The question was which of 13 crystals that contain cadmium has a density of 7.33 g/cm³, within 0.10 g/cm³. We calculated the density for one candidate at a time with PBE in VASP. We used the known mean atomic mass of the candidates, listed here.

| candidate | mean atomic mass (u) |
|---|---|
| Ca2ZnCdS4 (P4/mmm) | 48 |
| Mg4Cd2Te3Se2S (Cm) | 75 |
| ZnCd2Se3 (I4/mmm) | 88 |
| CdZnS2 (R3m) | 60 |
| CdF2 (P4_2/mnm) | 50 |
| Zn2CdHgTe4 (Cm) | 119 |
| Cd3Pb3Te3Se2S (Cm) | 128 |
| Cd2SnF6 (I4/mmm) | 51 |
| CdPt2 (cubic Laves) | 168 |
| ZnCdPBr (Cm) | 72 |
| MnCdTe2 (P4/mmm) | 106 |
| Mg6Cd2CN (P4/mmm) | 40 |
| LuAlCdC2 (P-4m2) | 68 |

We used a trend from earlier results for crystals that contain cadmium: those with a higher mean atomic mass mostly have a higher density.

For CdPt2, the first candidate, the result was 15.37 g/cm³. Too high. The next candidate, LuAlCdC2, had a lower mean atomic mass of 68 u and came out at 6.91 g/cm³. The last two results, on a straight line, pointed to a mean atomic mass of about 73 u. Among those left, ZnCdPBr (72 u) was nearest. Its result was 4.76 g/cm³. The result of ZnCdPBr moved away from the target despite its mean atomic mass, so the rule of thumb did not hold here. We continued. Since the result was too low, we chose MnCdTe2, with a higher mean atomic mass (106 u). Its result was 6.54 g/cm³. Joining the last two results by a straight line gave a mean atomic mass of about 121 u. We took Zn2CdHgTe4, the nearest remaining candidate at 119 u, and got 6.02 g/cm³. This went the wrong way for Zn2CdHgTe4, contrary to the rule of thumb. Clearly the mean atomic mass did not account for everything, and the search continued. Since the result was too low, we chose Cd3Pb3Te3Se2S, with a higher mean atomic mass (128 u). Its result was 7.38 g/cm³. This was the crystal we were looking for, so the search ended after six runs.